The task is to find the biaxial strain in the (100) plane at which the maximum atomic spin moment of MnFeNi2 (Imm2) reaches 2.19 μB, within 0.01 μB. PBEsol calculations in Quantum ESPRESSO provide the answer. The setup permits calculations at -1, -0.5, 0, +0.5 and +1 % and at no other settings.

The search begins at 0 %, which gives 2.23 μB. That lies above the target. One run cannot show which way to move, so the next run goes to -1 % and gives 2.15 μB. A straight line through the last two runs reaches the target at about -0.50 %. The nearest available setting is -0.5 %, which gives 2.19 μB. This is close enough to 2.19 μB to meet the tolerance, so no further runs follow.